This part looks for the biaxial strain in the (001) plane that gives KNbO3 (P4mm) an electronic permittivity of 4.950, within 0.050. All runs use PBE in VASP. Calculations are only available at the following settings: -2.4, -1.6, -0.8 and 0 %.

At 0 %, the first run gives 5.401. A first run at the outermost setting gave a value that was too high. The only way to go from there is toward the other end, so we tried -0.8 % next and got 5.208. A linear estimate based on the last two runs gives about -1.87 %. The closest available choice is -1.6 %, which yields 4.915. That is inside the tolerance for a target of 4.950, so we stop after three runs.

Below is the full list of runs described so far, in the order in which they were made.

```
strain (%)  electronic relative permittivity
0                                      5.401
-0.8                                   5.208
-1.6                                   4.915
```